The study seeks the pressure at which MgS (P6_3mc) has a change in volume per atom of -5.43 %, within 0.30 %. We run CHGNet 0.3.0 in the chgnet package to find it. Runs are available at 1.5, 3, 4.5 and 6 GPa and at no other setting.

Our first run uses 6 GPa and returns -8.75 %. With the first run at an end setting already too low, the search continues in the one direction left open. It tries 3 GPa and obtains -5.33 %. The result lies within the tolerance, which ends the search after two runs.